For Ca3PbO (Pm-3m), the volume per atom should be 21.57 Å³, within 0.07 Å³. Which pressure gives this? PBEsol calculations in VASP are used to find out. The available settings are 0, 1, 2 and 3 GPa, and no others.

At 0 GPa, the first run gives 22.16 Å³. So far the value is too high. Since pressure lowers the volume per atom, we move to 1 GPa. The result is 21.79 Å³.

Draw a straight line through the last two results. It meets the target near 1.6 GPa. So the next run is at 2 GPa, which gives 21.45 Å³. The target 21.57 Å³ lies between the results for 1 GPa and 2 GPa. Neither result is within the tolerance. The closest is 2 GPa, with 21.45 Å³. A straight line between the two results reaches the target at about 1.6 GPa.